**Going through crystals that contain niobium to match a mean nearest-neighbour distance**

Let's search 16 crystals that contain niobium for one whose mean nearest-neighbour distance comes to 2.7728 Å, within 0.0300 Å, calculating one candidate at a time with PET-MAD-S 1.6 in UPET.

Already known for each candidate is its mean atomic mass, shown below.

| candidate | mean atomic mass (u) |
|---|---|
| NbW2 (Fmmm) | 153.5 |
| CsLaNb2O7 (P4/mmm) | 51.8 |
| Nb5MoN6 (P-31m) | 53.7 |
| NbVMo2O8 (P2/m) | 38.6 |
| Nb2AsP (Imm2) | 72.9 |
| NbW2 (CdI2 type) | 153.5 |
| Zr2TiNbN4 (C2/m) | 47.4 |
| Hf4Nb3C7 (C2/m) | 76.9 |
| NbMoN2 (Cm) | 54.2 |
| Hf3Ti2Nb2C7 (Imm2) | 64.4 |
| La2TaNbS8 (C2) | 67.3 |
| HfNbV4 (R-3m) | 79.2 |
| NbCu3S4 (I-42m) | 51.5 |
| NbMo (CsCl type) | 94.4 |
| TiNb2N3 (C2/m) | 45.9 |
| Ta2Nb2AsP3 (C2) | 89.4 |

Here is what guides the choice: among crystals that contain niobium, a higher mean atomic mass mostly goes with a larger mean nearest-neighbour distance, going by earlier results.

First up is NbCu3S4, at 2.2916 Å. The result lies below the target. The next candidate therefore has a higher mean atomic mass, namely NbMo at 94.4 u, and gives 2.7975 Å. This is the crystal that meets 2.7728 Å, and we stop.